## Finding the pressure that gives ZrHf2Cr3N6 (Amm2) its target lattice parameter a

Task for ZrHf2Cr3N6 (Amm2): tune the pressure until the lattice parameter a hits 4.3029 Å, within 0.0030 Å. All runs use PBEsol in VASP 6.6.1. We can run the calculations only at 0, 4, 8 and 12 GPa.

Starting point 4 GPa. Result: 4.3441 Å.
The current value is too high. Because pressure usually shortens the lattice parameters, the search continues with 12 GPa and gets 4.3045 Å.
That lies close enough to 4.3029 Å, and the search ends after two runs.